Finding a suitable maximum zone-centre phonon frequency without LO shift among crystals of space group Cmm2

The task is to find which of 12 crystals of space group Cmm2 has a maximum zone-centre phonon frequency without LO shift of 670.5 cm⁻¹, within 20.0 cm⁻¹. We shall calculate the maximum zone-centre phonon frequency without LO shift with PBE in VASP 6.6.1, taking one candidate after another.

Earlier calculations give the volume per atom for every candidate, as shown here.

```
candidate    volume per atom (Å³)
Zr2SiGeO8                  10.913
SrZrAg2S4                  22.661
ZrHfTi2S8                  21.523
Hf2SiSnO8                  11.419
Sc2Al3In3N8                13.502
ZrHfTi2O8                  11.776
Cu3AsSe2S2                 20.468
Zr2HfSiO8                  11.623
Cu2Ag2SO                   19.130
ZrHfTi2Se8                 24.947
SiGeSn2O8                  10.662
Ga3InSb2As2                28.339
```

A helpful pattern from earlier results on crystals of space group Cmm2 is that a larger volume per atom usually comes with a lower maximum zone-centre phonon frequency without LO shift. We follow it when choosing.

We begin with Zr2HfSiO8, which gives a maximum zone-centre phonon frequency without LO shift of 789.8 cm⁻¹. That is too high, so we pick a crystal with a larger volume per atom: Sc2Al3In3N8, whose volume per atom is 13.502 Å³. It gives 674.8 cm⁻¹. The result is near enough to 670.5 cm⁻¹, and this crystal is the one we wanted.